The search covers 11 crystals of three elements. The goal is an effective hole mass of 0.974 mₑ, within 0.070 mₑ. Each candidate is calculated in turn with r2SCAN in the unnamed plane-wave code. The table below gives the band gap of each candidate, taken from earlier calculations.

```
candidate  structure  band gap (eV)
TlAgS           Pnma          0.643
AuBS2           P3m1          0.306
AlGa4Sb5         R3m          0.539
In2MoO6     P4_2/mnm          1.339
LiAuCl2         R-3m          1.286
Sr3Hf2O7      I4/mmm          4.279
Si2Ge3Sn          Cm          0.423
K7LiO4         P-43m          2.273
CsBaBr3         Pnma          5.023
LiCuS       P4_2/mmc          0.774
MgGa2Se4         I-4          2.481
```

In crystals of three elements, band gap and effective hole mass mostly rise together, according to earlier results. So a larger band gap points to a larger effective hole mass. This guides the choice. The search starts with Si2Ge3Sn. The result is 0.110 mₑ. The result lies below the target. Next is In2MoO6, with a larger band gap of 1.339 eV. It gives 1.945 mₑ. Joining the last two results with a straight line gives a target band gap of about 0.854 eV. Next is LiCuS, the closest left at 0.774 eV. It gives 0.350 mₑ. By a straight line through the last two results, the target lies near a band gap of 0.995 eV. LiAuCl2 comes closest among the rest (1.286 eV) and gives 0.969 mₑ. Its value meets the target of 0.974 mₑ. This is the crystal that was looked for.